For WS3 (Imma), a volume per atom of 19.4 Å³ is wanted, with a tolerance of 0.1 Å³. The biaxial strain in the (010) plane is changed from run to run, and the volume per atom is calculated each time with PBEsol in GPAW 26.7.0. Calculations can be run only at the following settings: -1, 0, +1 and +2 %.

At 0 %, the first run gives 18.8 Å³.

The result obtained so far is too low. This can be corrected by using the fact that stretching a crystal usually gives it more volume. On that basis +2 % is chosen, giving 19.4 Å³.

The required accuracy has been reached, and the search is finished with two runs.